Finding the strain along [111] under uniaxial stress at which LiAl (Fd-3m) reaches a chosen transverse strain

Problem: at which strain along [111] under uniaxial stress does the transverse strain of LiAl (Fd-3m) reach −0.115 %, within 0.020 %? We answer this with r2SCAN calculations in the unnamed code. Calculations are available only at the following settings: -3, -1.5, +1.5 and +3 %.

A first calculation at −1.5 % returns 0.111 %. So far the result is too high. We know that a crystal that is stretched in one direction usually shrinks across it. Following that, the next run uses +1.5 % and yields −0.112 %. Here the result meets the target within the tolerance, and the search is complete after two runs.